For ZnO (zinc blende), the thickness of a film with (110) faces was sought at which the minimum direct gap equalled 1.53 eV to within 0.01 eV. The runs used r2SCAN in VASP. The set of settings at which runs could be made was restricted to 6.4, 8, 9.7 and 11.3 Å.

A first calculation was made at 11.3 Å. The result was 1.47 eV.

The first run sat at one end of the range of settings and fell short of the target. With settings left on one side only, 9.7 Å was chosen next. It gave 1.53 eV. With the result within the tolerance around the target of 1.53 eV, the search was complete after two runs.